## Crystals that contain cadmium: selection of a crystal with a given formation energy

For 13 crystals that contain cadmium, the task is to find one whose formation energy equals -1.05 eV/atom within 0.04 eV/atom, by calculating the formation energy of single candidates in GPAW with WC. For each candidate, the mean nearest-neighbour distance has been obtained in earlier calculations. These values are listed here.

| candidate | structure | mean nearest-neighbour distance (Å) |
|---|---|---|
| ZnCdSn2Sb4 | I-4 | 2.695 |
| Rb2CdHgF6 | Fm-3m | 2.400 |
| CdSnSe2 | P-4m2 | 2.708 |
| Cd6SeS5 | P3m1 | 2.528 |
| Cd2Ge2AsP3 | C2 | 2.402 |
| MgZnCdSe3 | P3m1 | 2.513 |
| CdHgS2 | P6_3mc | 2.532 |
| ZnCdSe2 | R3m | 2.488 |
| Ga2CdSe4 | P-42m | 2.470 |
| CdO | rock salt | 2.345 |
| BeCd2HgTe4 | Pmm2 | 2.625 |
| MgZnCdS3 | P3m1 | 2.393 |
| ZnCdHgSe3 | Imm2 | 2.549 |

In earlier results for crystals that contain cadmium, the mean nearest-neighbour distance and the formation energy mostly rise together: a larger mean nearest-neighbour distance goes with a higher formation energy. This trend is used in selecting the next candidate.

1. Starting with Cd6SeS5, a value of -0.62 eV/atom was obtained.
2. Since the value was above the target, Ga2CdSe4 was tried next, with a smaller mean nearest-neighbour distance of 2.470 Å. The result was -0.57 eV/atom.
3. Contrary to expectation, Ga2CdSe4 gave a result further from the target, so the mean nearest-neighbour distance cannot serve as the sole guide. Further candidates are considered. As the last result is too high, MgZnCdS3, with a smaller mean nearest-neighbour distance (2.393 Å), was calculated next and gave -0.94 eV/atom.
4. A straight line through the last two results put the target at a mean nearest-neighbour distance of about 2.370 Å. Of the remaining candidates, CdO came nearest (2.345 Å) and gave -1.06 eV/atom.

The result lies within the tolerance, and the crystal is taken as the one that was looked for.